Strain along [1-100] under uniaxial stress and the density of HgO (P3_221)

For HgO (P3_221), the question is which strain along [1-100] under uniaxial stress gives a density of 10.47 g/cm³ within 0.01 g/cm³. Each run is a PBE+D3(BJ) calculation in the unnamed plane-wave code. The entries for this crystal cover -0.75, 0, +0.75 and +1.5 % and no other settings.

The first run, at 0 %, gives 10.51 g/cm³. The last result is too high. As stretching a crystal usually lowers its density, the next candidate is +1.5 %, whose run gives 10.43 g/cm³. By linear estimate from the last two runs, the target lies near +0.75 %. The run at +0.75 %, the closest setting available, gives 10.47 g/cm³. This value is close enough to 10.47 g/cm³, so no further runs are needed. Total: three runs.

The table below gives every run in the order it was made.

```
strain (%),density (g/cm³)
0,10.51
1.5,10.43
0.75,10.47
```